## Finding a crystal with a set maximum zone-centre phonon frequency without LO shift among crystals of space group P-4m2 that contain tin

The question is which of 8 crystals of space group P-4m2 that contain tin has a maximum zone-centre phonon frequency without LO shift of 257.82 cm⁻¹, within 20.00 cm⁻¹. I answer it by calculating the candidates one after another with PBEsol in GPAW 26.7.0.

Here are the known values of the bulk modulus for the candidates, taken from earlier calculations.

```
candidate  bulk modulus (GPa)
TiSnC2                  151.0
SiSnC2                  175.7
Si3Sn                    76.0
SnPbC2                  117.0
Si11Sn                   87.6
GeSnPb2                  38.6
Si7Ge8Sn                 77.7
Ge3Sn                    60.0
```

Earlier results for crystals of space group P-4m2 that contain tin indicate that the maximum zone-centre phonon frequency without LO shift tends to be higher when the bulk modulus is higher, so I chose candidates with this in mind. First I calculated Si7Ge8Sn, and the maximum zone-centre phonon frequency without LO shift is 402.47 cm⁻¹. Above target, so the next candidate is GeSnPb2, with a lower bulk modulus of 38.6 GPa. It gives 174.21 cm⁻¹. Drawing a straight line through the two latest results suggests a bulk modulus of roughly 52.9 GPa. The closest remaining crystal is Ge3Sn, at 60.0 GPa, which yields 257.58 cm⁻¹. I therefore ended the search here, since this is the crystal I set out to find.